The goal is to find the pressure that gives Ba2HfTiO6 (P4/mmm) a band gap of 2.378 eV, within 0.007 eV. Calculations with PBE in CP2K 2026.2 are used for this. The crystal structures had been relaxed with PBEsol before these calculations. Results can be computed for 0, 3, 6 and 12 GPa, but not for any other setting.

The first run, at 0 GPa, gives 2.322 eV.

The first result, taken at the outermost setting, was under the target. The search can only move one way from there, so 6 GPa followed, giving 2.400 eV.

A linear estimate from the last two runs puts the target near 4.3 GPa. The closest setting I can use is 3 GPa. The result there is 2.363 eV.

Between 3 GPa and 6 GPa there is no further setting. The target of 2.378 eV lies between their two results. Still, both are outside the tolerance. Of the two, 3 GPa comes closest with 2.363 eV. A linear estimate gives about 4.2 GPa for the target.